This search looked for a crystal among 12 crystals of space group F-43m that contain oxygen whose effective hole mass was 0.43 mₑ to within 0.04 mₑ. Each candidate was calculated separately with PBEsol in Quantum ESPRESSO 7.5.

The following values of minimum direct gap, one per candidate, came from earlier calculations.

| candidate | minimum direct gap (eV) |
|---|---|
| BaZrTiSnO6 | 2.48 |
| SrLaTiAlO6 | 2.91 |
| BaCaZrTiO6 | 2.42 |
| MgAl4CdO8 | 3.55 |
| Li6PIO5 | 5.31 |
| MgSc4ZnO8 | 3.61 |
| Li5AsO | 0.47 |
| CaLaTiAlO6 | 2.91 |
| HfTiSnPbO6 | 2.03 |
| Li5SbO | 0.82 |
| Li5PO | 0.74 |
| ZrHfSnPbO6 | 1.98 |

In earlier results for crystals of space group F-43m that contain oxygen, a larger effective hole mass was mostly found where the minimum direct gap was larger. This trend guided the search.

Starting with Li5SbO, the result was 0.26 mₑ. The value was too low. The search moved to a larger minimum direct gap with ZrHfSnPbO6 (1.98 eV), which gave 0.42 mₑ. This crystal met the tolerance, and the search ended with it. In total, two runs were made.